Finding the pressure that gives Na (bcc) a chosen lattice parameter a

We want to know at which pressure the lattice parameter a of Na (bcc) reaches 3.6911 Å, within 0.0300 Å. We answer this with revTPSS calculations in VASP. Runs are available at 0, 2, 4, 6 and 8 GPa and at no other settings.

The first run, at 0 GPa, gives 4.1585 Å. The value obtained so far is too high. Since pressure usually shortens the lattice parameters, the next run uses 4 GPa, which gives 3.7931 Å. At 6 GPa, the available setting closest to the linear estimate of 5.1 GPa from the last two runs, the result is 3.6778 Å. The result is close enough to the target of 3.6911 Å, and no further runs are needed.